### A search over the biaxial strain in the (110) plane for a desired band gap in Lu2ScInN4 (I-4m2)

At which biaxial strain in the (110) plane does the band gap of Lu2ScInN4 (I-4m2) come to 0.422 eV, within a tolerance of 0.009 eV? Calculations with PBEsol, carried out in VASP 6.6.1, are used to answer this. Runs were possible at -2.25, -1.5, -0.75 and 0 % only, and the discussion below is confined to these settings.

The search begins at 0 %, where the result is 0.536 eV. The value obtained at the extreme setting used first is too high. This leaves only the settings on one side to be examined, beginning with -1.5 %, for which the calculation gives 0.422 eV. This lies within the tolerance, and the search therefore ends after two runs.